**Target volume per atom for TiSiC2 (P6_3mc), varying the strain along [0001] under uniaxial stress**

Goal: find the strain along [0001] under uniaxial stress at which the volume per atom of TiSiC2 (P6_3mc) reaches 11.860 Å³, within 0.020 Å³. Calculations with LAK in VASP answer this. Calculations are available at -3, -1.5, 0, +1.5 and +3 % and at no other settings.

First run at 0 % gives 11.957 Å³.

Current result too high, and stretching a crystal usually gives it more volume, so the search moves to −1.5 %. Result: 11.850 Å³.

This is within the tolerance, so the search ends.

Between the runs, exactly 11.860 Å³ corresponds to about −1.36 %.